The question is at what share of In replaced by Al the longitudinal speed of sound of In4As3P (Amm2) equals 5.22 km/s, give or take 0.10 km/s. Each run is a PBEsol calculation in VASP. The available settings are 25, 50, 75 and 100 %, and no others.

A first run at 75 % comes out at 5.49 km/s. The value is above the target. To see which way the setting acts, we try 25 % and get 4.55 km/s. Drawing a straight line through the last two results gives roughly 61 %. The nearest setting we can use is 50 %, and it gives 4.96 km/s. No available setting hits 5.22 km/s. It lies between the results of the neighbouring settings 50 % and 75 %, and both miss the tolerance. Closest is 50 % at 4.96 km/s. By linear interpolation, the target would be reached at about 62 %.